Target: a maximum atomic spin moment of 2.35 μB for ScMn3Fe3Sn6 (P6mm), within 0.01 μB. I vary the biaxial strain in the (0001) plane and calculate with PBE, using VASP. Runs are possible at -0.75, 0, +0.75 and +1.5 % only.

Starting point +0.75 %. Result: 2.46 μB.

That is above the target. I cannot yet tell the direction, so I run -0.75 % as well. Result: 2.35 μB.

This is close enough to 2.35 μB. The search ends after two runs.